### Screening crystals of space group P3m1 by minimum optical phonon frequency

We want a crystal with a minimum optical phonon frequency of 46 cm⁻¹, within 9 cm⁻¹, from a list of 11 crystals of space group P3m1. Method: PBEsol, program: Quantum ESPRESSO, one candidate per run.

Each candidate's mean nearest-neighbour distance is known from previous calculations and listed below.

```
candidate  mean nearest-neighbour distance (Å)
HgCdTe2                                   2.82
AlBAs2                                    2.18
CrMoCN                                    2.06
SiC5                                      1.58
Al5InN6                                   1.91
AlGa3P4                                   2.35
AlGaBiAs                                  2.55
Hg2TeS                                    2.62
AlGaBiP                                   2.46
ZnCdHgTe3                                 2.73
SiGe7                                     2.43
```

For crystals of space group P3m1, past results show mean nearest-neighbour distance and minimum optical phonon frequency mostly moving in opposite directions: a larger mean nearest-neighbour distance, a lower minimum optical phonon frequency. That steers the search.

Starting with Hg2TeS: 15 cm⁻¹.

Too low, so we chose AlGaBiP, with a smaller mean nearest-neighbour distance of 2.46 Å. It gives 43 cm⁻¹.

This is the crystal we were looking for, found after two runs.